We determine the thickness of a film with (10-11) faces at which the mean nearest-neighbour distance of HfB2 (P6/mmm) reaches 1.98 Å within 0.01 Å, using PBEsol calculations in the unnamed code. Calculations are available only at the following settings: 6.4, 10.6, 14.9 and 19.2 Å.

Starting at 14.9 Å, the calculation returns 2.01 Å. Too high. To determine the trend, a second run is made at 10.6 Å, yielding 2.00 Å.

The last step moved toward the target but not far enough. The next run, at 6.4 Å, gives 1.98 Å. This agrees with the target within the tolerance. The search ends after three runs.